## Selecting one of the crystals of 5 elements by its formation energy

Which of 13 crystals of 5 elements has a formation energy of -2.39 eV/atom, within 0.10 eV/atom? To answer this, I calculated the formation energy of one candidate after another with SevenNet-0 in SevenNet 0.13.0.

Earlier calculations provide the volume per atom for each candidate, as listed in the following table.

```
candidate       structure  volume per atom (Å³)
KSrHfBiO6           F-43m                 14.63
HfTiTaNbN4             P2                 10.83
MgSn3PbTe2Se3          Cm                 29.21
KSrCO3F             P-6m2                 16.68
CdAg2GeSe2S2         Fmm2                 25.56
TaNb2SbC2S2        Pmn2_1                 15.00
LaTiRuSnO6          F-43m                 12.43
LuSc3Al2Ga2O12         R3                 10.68
Li2MgSnSe2S2           Pc                 24.60
Mg3Sc2Al3InO12         Cm                 11.25
Al4Ga2As4PN          C222                 20.25
SrZrSnPbO6          F-43m                 14.36
LaScAlBiO6            I-4                 12.18
```

Among crystals of 5 elements, a larger volume per atom has mostly gone with a higher formation energy in earlier results, and I chose candidates accordingly.

The first candidate is LuSc3Al2Ga2O12, whose formation energy comes out as -2.99 eV/atom. Since the result falls short of the target, the next candidate has a larger volume per atom. I took KSrHfBiO6 (14.63 Å³) and obtained -2.27 eV/atom. Linearly, the last two results suggest a volume per atom of roughly 13.97 Å³. The nearest remaining candidate, SrZrSnPbO6 (14.36 Å³), gives -2.34 eV/atom. The search therefore ends here, with this crystal as the one sought.